# Determination of the strain along [010] under uniaxial stress at which SiSn (Pmma) attains a specified mean nearest-neighbour distance

At which strain along [010] under uniaxial stress does the mean nearest-neighbour distance of SiSn (Pmma) come to 2.5311 Å, to within 0.0007 Å? This is answered here by PBE calculations using GPAW. Calculations are available only at the settings -3, -2, -1 and 0 %.

A first calculation is made at -1 %, with the result 2.5358 Å.
The current value being too high, the next setting is taken on the side indicated by the fact that stretching a crystal usually moves its atoms apart. At -3 %, 2.5271 Å is found.
From a straight line through the two latest points, the target is expected at about -2.1 %. A run at -2 %, the nearest possible setting, gives 2.5313 Å.
The result agrees with the target, 2.5311 Å, to within the tolerance. The search is therefore stopped.